Volume per atom among crystals of space group Pmm2

Out of 11 crystals of space group Pmm2, which one has a volume per atom of 13.3 Å³ (within 0.8 Å³)? To find out, we calculated the volume per atom for the candidates one after the other, using PET-MAD-S 1.6 in UPET. The known mean atomic mass values of the candidates are these:

```
candidate    mean atomic mass (u)
Zr3Ti4NbSi8                    49
Zn3CdTe3S                      90
AlGa3BiSb3                    101
Zn2CdHgSe4                     95
MgZr2Hf                        96
Ti2Mo2CN3                      43
GeSnPb2                       151
ZrTaNb2N4                      64
SrTaNO2                        63
TaNb2GeO8                      47
Au6SnSb                       178
```

Earlier results for crystals of space group Pmm2 show that those with a higher mean atomic mass mostly have a larger volume per atom. We used this to guide which candidate to try.

1. For Ti2Mo2CN3, our first candidate, we get a volume per atom of 9.9 Å³.
2. This is too low, so next we tried a crystal with a higher mean atomic mass: SrTaNO2, whose mean atomic mass is 63 u. It gives 13.2 Å³.

That is close enough, so this is the one.